**Tuning the volume per atom of MgZn3O4 (Pm) through the pressure**

Our question concerns MgZn3O4 (Pm): what pressure brings its volume per atom to 12.26 Å³, give or take 0.04 Å³? To find out, we run PBE calculations in VASP. Only 0, 2, 4, 6 and 8 GPa are available as settings for the runs, and any answer must be chosen from among them.

A first run at 2 GPa gives a value of 12.15 Å³.

Our current result is too low, and we know that pressure lowers the volume per atom. This tells us which side of the range to search, and the next run, with 0 GPa, gives 12.34 Å³.

No available setting meets the target of 12.26 Å³. It lies between the results for the neighbouring settings 0 GPa and 2 GPa, yet both miss it by more than the tolerance allows. Of these, 0 GPa comes closest with 12.34 Å³, while linear interpolation between them places the target at roughly 0.8 GPa.